# Finding the pressure that gives Hf3GeO8 (Cmmm) a target lattice parameter b

The task is to find the pressure that gives Hf3GeO8 (Cmmm) a lattice parameter b of 9.8381 Å, to within 0.0070 Å. The runs use PBEsol in VASP 6.6.1. Calculations are available only at the following settings: 0, 3, 6, 9 and 12 GPa.

At 0 GPa, the result is 9.9441 Å. So far the result is too high. It is known that pressure usually shortens the lattice parameters. The search therefore continues with 6 GPa and obtains 9.8708 Å. From the last two runs, a linear estimate gives about 8.7 GPa. The closest available setting, 9 GPa, yields 9.8368 Å. Here the result meets the tolerance, and the search ends.